A survey of crystals that contain carbon for a chosen mean nearest-neighbour distance

The question here is which of 13 crystals that contain carbon has a mean nearest-neighbour distance of 2.2656 Å, within 0.0100 Å, with the mean nearest-neighbour distance calculated for one candidate at a time at the SevenNet-0 level in SevenNet. For all candidates the mean atomic mass is available in advance, as the following table shows.

| candidate | mean atomic mass (u) |
|---|---|
| Ta4CN (P31m) | 125 |
| SnGeSiC (R3m) | 58 |
| Li2Se3C (C2/m) | 44 |
| NbSiC2 (Cm) | 36 |
| Zn2Co3Ni3C2 (R-3m) | 51 |
| Zr5C2N3 (C2/m) | 52 |
| TiTaC (R3m) | 80 |
| Ge15C (Amm2) | 69 |
| CsLuC2O6 (C2/c) | 43 |
| ZrTa2C3 (P-3m1) | 82 |
| HfTa3C4 (Pm-3m) | 96 |
| ZrSiC2 (P6_3mc) | 36 |
| Si4GeSnC4 (R3m) | 35 |

Among crystals that contain carbon, earlier results indicate that a higher mean atomic mass mostly goes together with a larger mean nearest-neighbour distance, which served as a guide in selecting the next candidate.

1. The first calculation, for Zn2Co3Ni3C2, returns 2.0269 Å.
2. Too low a result leads next to ZrTa2C3, whose mean atomic mass of 82 u is higher, and the calculation gives 2.2649 Å.

As this result meets the target within the tolerance, this crystal is the one being looked for, and the search was complete after two runs.